The target was an effective hole mass of 1.91 mₑ for SeC2S2N2 (Pnma), with a tolerance of 0.02 mₑ, and the setting to find was the pressure. All runs used LDA in CP2K 2026.2. The structures were not relaxed in these runs, as that had already been done with r2SCAN+D3(BJ). The calculations could only be run at 0, 0.5, 1 and 1.5 GPa.

The first run, at 0 GPa, gave 2.35 mₑ.

The result from the first run, made at an end setting, was too high. Because no setting existed past that end, the search could only continue in one direction, and 0.5 GPa gave 2.16 mₑ.

A linear estimate from the previous two points gave about 1.16 GPa. I ran the nearest available setting, 1 GPa, which gave 2.02 mₑ.

The last two runs, joined by a straight line, pointed to about 1.39 GPa. The closest setting I could use was 1.5 GPa, and it gave 1.92 mₑ.

That was within the tolerance of the target, so the search stopped there.